Locating a target density for LaAlO3 (cubic perovskite) by scanning the share of La replaced by Y

This work finds, by PBEsol calculations with Quantum ESPRESSO, the share of La replaced by Y for which the density of LaAlO3 (cubic perovskite) equals 5.8 g/cm³ to within 0.1 g/cm³. The accessible settings are limited to 0, 25, 50, 75 and 100 %.

At 50 %, the initial calculation yields 6.1 g/cm³. Above target after one run, the search continues at 75 %, with a result of 5.8 g/cm³. This lies within the tolerance of the target, so the search ends after two runs.